Identification of a crystal with a prescribed Debye temperature among crystals of space group P3m1 that contain sulfur

The task is to identify which of 13 crystals of space group P3m1 that contain sulfur has a Debye temperature of 275 K within 6 K. Candidates are calculated one after another with MACE-MPA-0, using MACE.

For each candidate, the mean nearest-neighbour distance has been obtained in earlier calculations. These values are collected in the table below.

```
candidate	mean nearest-neighbour distance (Å)
Mg3Cd3SeS5	2.5225
CdHgSeS	2.6156
Mg6TeSe4S	2.5877
Be2CdHgS4	2.2293
Pb2SeS	2.9451
MgCd2SeS2	2.5488
Mg4TeS3	2.5179
Zn2HgSeS2	2.4310
Zn2Cd2SeS3	2.4430
ZnBeCdS3	2.2649
Zn5CdTeS5	2.4070
In2CS	2.2792
LiAlS2	2.2462
```

Among crystals of space group P3m1 that contain sulfur, earlier results indicate that the Debye temperature is mostly lower where the mean nearest-neighbour distance is larger. This trend was used in selecting candidates.

The calculation for Pb2SeS, chosen as the first candidate, gives 154 K. A crystal with a smaller mean nearest-neighbour distance is required because the result lies below the target. Mg3Cd3SeS5, with a mean nearest-neighbour distance of 2.5225 Å, is calculated next and gives 244 K. A straight line through the last two results places the target at a mean nearest-neighbour distance of about 2.3769 Å. Of the remaining candidates, Zn5CdTeS5 (2.4070 Å) comes closest and gives 251 K. This result is too low, so a crystal with a smaller mean nearest-neighbour distance is taken next: In2CS, with a mean nearest-neighbour distance of 2.2792 Å. It gives 222 K. The result for In2CS moved away from the target, contrary to the rule of thumb, so the mean nearest-neighbour distance alone does not determine the outcome. The search is continued. As the value falls short of the target, a candidate with a smaller mean nearest-neighbour distance is chosen, namely Be2CdHgS4 (2.2293 Å), which yields 275 K. As this value lies within the tolerance of the target, the search among the crystals was concluded with this candidate.